Searching crystals that contain indium for a target effective hole mass

We screen 14 crystals that contain indium for an effective hole mass of 1.30 mₑ, with a tolerance of 0.10 mₑ. Each calculation uses WC in GPAW 26.7.0 and treats a single candidate. Structural relaxation preceded these calculations and used PBEsol. Earlier calculations give the minimum direct gap of each candidate, as listed below.

```
candidate	minimum direct gap (eV)
AlGaInP3 (Cm)	1.606
CsInO2 (P6_3/mmc)	2.119
InCo3O6 (R3)	0.538
AlGaInP3 (Imm2)	1.470
Al2InSb2As (Cm)	0.529
GaIn2P3 (I-4m2)	0.780
Ga2InAs2P (I-4m2)	0.355
LiIn2AgSe4 (I-4)	0.752
ScInO3 (C2/m)	2.955
LiIn2AgTe4 (I-4)	0.792
LiIn3P2Te2 (P-4m2)	0.699
GaInN2 (P3m1)	0.309
LiIn2AgS4 (I-4)	1.215
ScInO3 (R32)	3.079
```

In earlier results for crystals that contain indium, a larger minimum direct gap usually accompanies a larger effective hole mass. Candidates are chosen with this in mind. The first candidate is Ga2InAs2P. Its effective hole mass comes out as 0.07 mₑ. Since the value is below the target, we try LiIn2AgS4, with a larger minimum direct gap of 1.215 eV. This gives 0.46 mₑ. A straight line through the last two results puts the target at a minimum direct gap of about 3.067 eV. Among the remaining candidates, ScInO3 (R32) comes nearest, at 3.079 eV. It gives 1.37 mₑ. The target, 1.30 mₑ, is thus met by this crystal. In total the search took three runs.